We are given 11 crystals of space group R3 and wish to find one whose formation energy lies within 0.10 eV/atom of -0.63 eV/atom. The formation energy is computed for a single candidate at a time, with MACE-MPA-0 in MACE 0.3.16.

We begin with the mean nearest-neighbour distance of each candidate, known from previous calculations and set out below.

```
candidate   mean nearest-neighbour distance (Å)
GdGa3O6                                    1.99
Sc2GaInS6                                  2.50
Y3InO6                                     2.22
Ti2GaCuO6                                  1.92
LuAl3O6                                    1.91
Ni3PtGe4                                   2.49
Al3GaO6                                    1.88
Al2GaInSe6                                 2.52
Ga2InAs3                                   2.52
Ta3CoW2Mo3                                 2.73
GdAlGa2O6                                  1.96
```

We are guided by earlier results for crystals of space group R3: within this group, a larger mean nearest-neighbour distance mostly goes with a higher formation energy. Starting with Y3InO6, the calculation gives -3.17 eV/atom. The result is below the target. The next candidate should have a larger mean nearest-neighbour distance, and Ta3CoW2Mo3, at 2.73 Å, gives 0.01 eV/atom. Too high, so a smaller mean nearest-neighbour distance is wanted. We take Al2GaInSe6 (2.52 Å), which yields -0.59 eV/atom. This crystal is therefore the one we wanted, found after three runs.